Which of 14 point defects in crystals that contain gallium has a maximum gap near the Fermi level of 2.080 eV, within 0.070 eV? The maximum gap near the Fermi level is calculated for one candidate at a time with PBE in VASP. For each candidate, the distance to the site's neighbours has already been calculated. These values are as follows.

```
candidate	crystal structure	defect	mean distance to neighbours (Å)
AlGaB4N6	P3m1	25% Si	1.824
Al3GaB2P6	Cm	Ge-doped, cell of 36 atoms	2.338
AlGa5As2P4	P3m1	Zn-doped, cell of 36 atoms	2.420
Al5GaAsP5	Cm	10% S	2.448
YAl4GaN6	Cm	Si-doped, cell of 24 atoms	1.834
Ga3AlN4	Pm	16.7% Sn	2.133
GaAlAs2	P3m1	Si-doped, cell of 36 atoms	2.443
Mg2AlGa3O8	Cm	6.25% F	2.168
GaAlN2	P3m1	Ge-doped, cell of 48 atoms	1.959
AlGa3AsP3	Amm2	In-doped, cell of 32 atoms	2.555
Al5GaN6	P31m	As-doped, cell of 36 atoms	2.270
AlGaCu2S4	I-4	Si-doped, cell of 32 atoms	2.306
GaInO3	Cm	8.33% N	2.138
Al2Ga3P5	R3m	S-doped, cell of 30 atoms	2.458
```

For point defects in crystals that contain gallium, previous results indicate that the maximum gap near the Fermi level is mostly smaller where the distance to the site's neighbours is larger. The choice of candidates is guided accordingly.

Si-doped YAl4GaN6 is calculated first. Its maximum gap near the Fermi level is 2.353 eV.

The value lies above the target. Moving to a larger distance to the site's neighbours, the next choice is Ga3AlN4 with 16.7% Sn (distance to the site's neighbours: 2.133 Å), with the result 1.449 eV.

The straight line through the two most recent results reaches the target near a distance to the site's neighbours of 1.924 Å. Ge-doped GaAlN2, with 1.959 Å, is the closest candidate left. Its result is 2.110 eV.

This candidate satisfies the target within the tolerance, which completes the search after three runs.